This search concerns 13 crystals that contain ruthenium, of which one with a density of states near the Fermi level within 0.030 states/eV per atom of 0.609 states/eV per atom is to be found. Each candidate is evaluated separately in VASP 6.6.1 with PBEsol. Earlier calculations provide the mean nearest-neighbour distance for every candidate, as shown below.

```
candidate         mean nearest-neighbour distance (Å)
Al3NiCuRu (P3m1)                                2.509
IrRuO4 (Cmmm)                                   1.946
Co2IrRu (P4/mmm)                                2.553
CoRu2 (P6_3/mmc)                                2.528
MnRu3 (R-3m)                                    2.585
CoRuSi4 (P4/mmm)                                2.317
CuRuMo2 (P4mm)                                  2.614
NbAl2Ru3 (P-3m1)                                2.596
Ru3Mo (P-6m2)                                   2.654
HfRuWN3 (I4mm)                                  2.027
HfTiRuN3 (Imm2)                                 2.071
AlNiRu (Cmcm)                                   2.567
Ru6GeSn (R-3m)                                  2.529
```

In earlier results for crystals that contain ruthenium, the mean nearest-neighbour distance and the density of states near the Fermi level mostly rise together: a larger mean nearest-neighbour distance goes with a higher density of states near the Fermi level. This trend is used in selecting the next candidate.

Starting with Ru6GeSn, a value of 1.130 states/eV per atom was obtained. Since the value was above the target, CoRuSi4 was tried next, with a smaller mean nearest-neighbour distance of 2.317 Å. The result was 0.413 states/eV per atom. As the last result is too low, Al3NiCuRu, with a larger mean nearest-neighbour distance (2.509 Å), was calculated next and gave 0.509 states/eV per atom. To bring the value up, the next pick had a larger mean nearest-neighbour distance. It was CoRu2, whose mean nearest-neighbour distance was 2.528 Å, and the result was 1.011 states/eV per atom. The search was ended without a match. On the basis of the results so far and the rule that guided the search, the wanted crystal is expected to have a mean nearest-neighbour distance between 2.509 Å and 2.528 Å, but none of the untried candidates falls in that range. The closest result was obtained for Al3NiCuRu, at 0.509 states/eV per atom.